Our question: at what biaxial strain in the (0001) plane does the minimum direct gap of AlGa2N3 (R3) reach 2.276 eV, within 0.020 eV? We answer it with PBE calculations in the unnamed code. Keep in mind that we cannot pick any setting we like. Runs exist for -1.2, 0, +1.2 and +2.4 % and nothing else.

We start at 0 %. The result is 2.405 eV. The result lies above the target. One run gives no direction, so we test +1.2 %. That gives 2.269 eV. This is close enough to the target of 2.276 eV. We stop here. Between the runs, interpolation places exactly 2.276 eV near +1.14 %.